Calculations with PBE in VASP are used to find the pressure at which Al3Pt2 (P-3m1) has a lattice parameter a of 4.151 Å, within 0.007 Å. Only the settings 0, 5, 10 and 20 GPa are available for runs.

The first run, at 5 GPa, gives 4.194 Å. The value obtained so far is too high. Since pressure usually shortens the lattice parameters, 10 GPa was run next, and 4.155 Å was obtained. With this, 4.151 Å is reached within the tolerance, and no further setting is tried.